### Identification of a crystal with a specified density among crystals of space group P-6m2

The aim is to identify which of 9 crystals of space group P-6m2 has a density of 5.410 g/cm³ within 0.100 g/cm³. Candidates are calculated one after another with PBE in VASP. The candidates are listed below together with their mean atomic mass, which is known beforehand.

| candidate | mean atomic mass (u) |
|---|---|
| SiGe2N | 46.8 |
| CrSiB3 | 22.5 |
| KHfAs | 97.5 |
| Be3CdO4 | 25.4 |
| BaZrP | 86.5 |
| NaLiB2 | 12.9 |
| B2C | 11.2 |
| AlCu2 | 51.4 |
| Mn3Cu | 57.1 |

For crystals of space group P-6m2, it is known from earlier results that a higher mean atomic mass is mostly accompanied by a higher density. This trend is used to select the next candidate.

As the first candidate, Mn3Cu is calculated, and its density comes out as 8.472 g/cm³.

The last result exceeds the target. A candidate with a lower mean atomic mass is therefore calculated: NaLiB2 (12.9 u), which yields 1.610 g/cm³.

From the last two results, a linear estimate points to a mean atomic mass of roughly 37.4 u. Among those left, SiGe2N is closest with 46.8 u. It returns 5.364 g/cm³.

With this result inside the tolerance, the crystal is identified as the one sought, after three runs.